I ask at which biaxial strain in the (0001) plane the density of states near the Fermi level of Hf5Ga3 (P6_3/mcm) reaches 0.802 states/eV per atom, within 0.005 states/eV per atom, and answer it with PBEsol calculations in GPAW 26.7.0. I can only run calculations at the following settings: -0.8, 0, +0.8 and +1.6 %.

Beginning with 0 %, I get 0.765 states/eV per atom. Too low. To find the direction I need a second point, and at +0.8 % I obtain 0.803 states/eV per atom. With this value inside the tolerance, the search is complete after two runs.